The question here is which thickness of a film with (10-10) faces gives CdSe (wurtzite) a band gap of 1.135 eV, within 0.020 eV. We calculate the band gap with PBEsol, using GPAW 26.7.0. Only the settings 7.4, 11.2, 14.9 and 18.6 Å are open to us for calculations.

At 7.4 Å, our first run yields 1.310 eV. I start at one end of the range, and the result is too high. This leaves settings on one side only. With 11.2 Å, the value becomes 1.128 eV. Since the value is within the tolerance, the search ends.